## Search over biaxial strain in the (0001) plane for a target density in GaSe (R3m)

This section determines the biaxial strain in the (0001) plane that gives GaSe (R3m) a density of 5.05 g/cm³, within 0.02 g/cm³, from LDA calculations in CP2K. The available settings are limited to -3, -1.5, 0, +1.5 and +3 %.

The search begins at 0 %, which gives 5.21 g/cm³.

We know that stretching a crystal usually lowers its density. As the present value is too high, the search continues with +3 % and obtains 5.04 g/cm³.

This lies within the tolerance of the target, and the search ends here.